This search sought the pressure giving SiSnPbC (P3m1) a lattice parameter c of 17.4259 Å, within 0.0100 Å. All runs used rev-vdW-DF2 with Quantum ESPRESSO. Runs were possible only at 0, 0.5, 1 and 2 GPa.

The first run, at 0 GPa, gave 17.6994 Å.

The value so far was too high. Since pressure usually shortens the lattice parameters, the next run used 1 GPa, which gave 17.5542 Å.

A linear estimate from the last two runs put the target near 1.88 GPa. The run at 2 GPa, the closest setting available, gave 17.4329 Å.

The result fell inside the tolerance, so no further runs were made. The search took three runs.